## Search for the pressure at which Na3PS4 (P-42_1c) reaches a given lattice parameter c

At which pressure does the lattice parameter c of Na3PS4 (P-42_1c) reach 6.87 Å, within 0.02 Å? Calculations with PBEsol in SIESTA answer this. Only the settings 0, 1.5, 3 and 6 GPa are available for runs.

The first run, at 6 GPa, gives 6.61 Å. It is known that pressure usually shortens the lattice parameters. As the value so far is too low, 3 GPa is chosen next and yields 6.78 Å. The linear estimate from the last two runs is about 1.4 GPa. The next run uses the nearest available setting, 1.5 GPa, and gives 6.88 Å. The tolerance is met, which completes the search after three runs.